# A target ionisation energy among single layers

The runs below search 15 single layers for one with an ionisation energy of 6.59 eV, within 0.20 eV. Candidates are taken in turn, and each is calculated with HSE06 in VASP 6.6.1. Structural relaxation was done in a separate, earlier step with PBEsol, and the values here were computed on the resulting structures. Earlier calculations supply the band gap of the candidates, and the table below gathers these values.

| candidate | band gap (eV) |
|---|---|
| GeSnC2 | 2.6 |
| ScBiTe2Se | 1.3 |
| HfO2 | 6.6 |
| ZrHfSe2S2 | 1.2 |
| Hf2SnSe3S3 | 1.3 |
| GeSn3C4 | 2.2 |
| Na2O | 1.9 |
| NiCl2O8 | 5.5 |
| CoF2 | 5.1 |
| W2MoTe6 | 1.6 |
| Bi2PICl2 | 1.9 |
| GePb3I8 | 3.1 |
| Mg3Br5Cl | 6.2 |
| SnBr2 | 3.0 |
| CrBrO | 3.0 |

Earlier results for single layers show that those with a larger band gap mostly have a higher ionisation energy, and this guided the choice of candidates.

For HfO2, the first crystal tried, the result is 9.06 eV. To bring the value down, the search turns to GePb3I8, which has a smaller band gap of 3.1 eV. Its result is 6.65 eV. This crystal is the one that was looked for, and the search stopped here.